Using PBE in the unnamed code, we look for the pressure that brings the density of KIn9Co2 (P6/mmm) to 7.03 g/cm³, with a tolerance of 0.01 g/cm³. The available settings are limited to 0, 0.5, 1 and 2 GPa.

The first calculation is done at 0 GPa. It comes out at 6.76 g/cm³.
Our current value is too low, and pressure raises the density. The search therefore moves to 1 GPa, which gives 6.90 g/cm³.
Drawing a straight line through the last two results, we expect the target near 1.93 GPa. We take the closest available setting, 2 GPa, and get 7.02 g/cm³.
The result falls within the tolerance, so the search is finished after three runs.